At which pressure does the Fermi velocity of LaS (rock salt) reach 7.27 ×10⁵ m/s, within 0.01 ×10⁵ m/s? PBEsol calculations in the unnamed plane-wave code answer this. Only 0, 0.5, 1, 1.5 and 2 GPa are available as settings for the runs.

A first run at 0 GPa returns 7.19 ×10⁵ m/s.

Since the first run sits at the end of the range and falls short, the next step goes the only way left. We try 0.5 GPa and obtain 7.23 ×10⁵ m/s.

Through the last two results, a straight line hits the target near 1.00 GPa. At 1 GPa, the nearest setting we can use, we get 7.27 ×10⁵ m/s.

With this run the target 7.27 ×10⁵ m/s is met within the tolerance. The search is complete after three runs.